The density of BaTe (rock salt) as a function of strain along [001] under uniaxial stress

At which strain along [001] under uniaxial stress does the density of BaTe (rock salt) reach 4.869 g/cm³, within 0.009 g/cm³? We answer this with PBE calculations in CP2K 2026.2. Only the settings -2.4, -1.2, 0, +1.2 and +2.4 % are available for runs.

The search begins at 0 %, with a result of 4.953 g/cm³. The value so far is too high. Since stretching a crystal usually lowers its density, the next run uses +1.2 %. It gives 4.908 g/cm³.

The last two runs define a line that meets the target near +2.2 %. Running at +2.4 %, the nearest setting, gives 4.864 g/cm³. This falls within the tolerance. The search is complete after three runs.